At which strain along [100] under uniaxial stress does InBi (Immm) attain a transverse strain of 0.09 %, within a tolerance of 0.02 %? Calculations with PBEsol in VASP are used to answer this. Calculations are available only at the following settings: -1, -0.5, +0.5 and +1 %.

A first calculation is carried out at +1 %. It gives -0.23 %.
With the value too low, the relation that a crystal that is stretched in one direction usually shrinks across it determines the side on which to continue. The run at +0.5 % returns -0.11 %.
On a linear estimate from the last two runs, the target lies near -0.33 %. The closest setting available is -0.5 %, and the result there is 0.10 %.
The result at -0.5 %, 0.10 %, lies within the tolerance, and the search ends after three runs.

All runs discussed in this section are collected in the following table, ordered as they were made.

| strain (%) | transverse strain (%) |
|---|---|
| 1 | -0.23 |
| 0.5 | -0.11 |
| -0.5 | 0.10 |